At what pressure does the lattice parameter c of CsHf2InO6 (P4/mmm) reach 8.0733 Å, within 0.0060 Å? This is determined by calculations with PBE in VASP. Only the settings 0, 3, 6 and 9 GPa are available for runs.

The initial run at 3 GPa gives a value of 8.1428 Å. The value obtained is too high. Physically, pressure usually shortens the lattice parameters. The search accordingly proceeds to 9 GPa, with a result of 8.0712 Å. Since this is within the tolerance, the search is closed, having taken two runs in total.